Adjusting thickness of a film with (100) faces to reach a target density of states near the Fermi level in IrW (Pmma)

At which thickness of a film with (100) faces does the density of states near the Fermi level of IrW (Pmma) reach 0.80 states/eV per atom, within 0.01 states/eV per atom? We answer this with calculations using PBEsol in VASP 6.6.1. The available settings are 6.7, 8.9, 11.1 and 13.3 Å. Values between them cannot be run.

At 6.7 Å, the first run gives 0.94 states/eV per atom.

The result of the first run, made at the edge of the range of settings, was above the target. This leaves settings on one side only. Of these, 8.9 Å is run next, with the result 0.80 states/eV per atom.

This is within the tolerance, so the search ends.